## Memo: share of Te replaced by Se needed to reach a target mean nearest-neighbour distance for HfVTe2S2 (single layer)

To find the share of Te replaced by Se that brings the mean nearest-neighbour distance of HfVTe2S2 (single layer) to 2.55 Å (within 0.01 Å), a series of SevenNet-l3i5 calculations was run in SevenNet. Only the following settings can be checked: 0, 25, 50, 75 and 100 %.

The first run, at 100 %, gives 2.49 Å. The first run used the setting at one end of the range, and its value came out too low. Only settings on one side remain, so 75 % is next. It gives 2.50 Å. Continuing in the same direction to 25 % yields 2.55 Å. That is within tolerance of the target, so the search stops here.